Here the search runs over crystals, not settings: 10 crystals of space group P-4m2, each calculated in turn with PBEsol in Quantum ESPRESSO 7.5, until one has a Grüneisen parameter of 0.4 within 0.1.

The table below lists the Debye temperature of every candidate, taken from earlier calculations.

| candidate | elastic Debye temperature (K) |
|---|---|
| GaAlN2 | 723 |
| GaAlAs2 | 353 |
| GaBN2 | 934 |
| In2SbAs | 208 |
| GaAlP2 | 472 |
| Cd2TeSe | 169 |
| MgHgTe2 | 151 |
| Li2ZnCdAs2 | 337 |
| Zn2SeO | 299 |
| TiAlN2 | 697 |

We can use a trend from earlier results: in crystals of space group P-4m2, a higher Debye temperature usually comes with a larger Grüneisen parameter.

The first candidate is TiAlN2, with a Grüneisen parameter of 0.8.

The result is above the target, so we move to a lower Debye temperature. The crystal Zn2SeO, at 299 K, gives 0.8.

That is too high, so the next crystal should have a lower Debye temperature: MgHgTe2, with 151 K. It gives 0.3.

That matches 0.4 closely enough, and we have found our crystal.